The share of Sb replaced by As at which the mean nearest-neighbour distance of Li3Sb (P6_3/mmc) reaches 2.6808 Å, within 0.0070 Å, is determined from PBEsol calculations performed with VASP. Runs could be performed at 0, 33.3, 50 and 83.3 % only.

The search is started at 83.3 %, where 2.5436 Å is obtained. The value from the first run at an extreme setting was found to be too low, which left settings on one side only. 50 % was taken next and gave 2.5748 Å.

Since the target has not yet been reached, the setting is moved further in the same direction to 33.3 %, where 2.5943 Å is obtained. Proceeding further in the same direction, a calculation at 0 % is performed and gives 2.6807 Å. The tolerance is therefore satisfied, and the search was completed after four runs.

The runs are summarized below in chronological order.

```
share replaced (%)  mean nearest-neighbour distance (Å)
83.3                                             2.5436
50                                               2.5748
33.3                                             2.5943
0                                                2.6807
```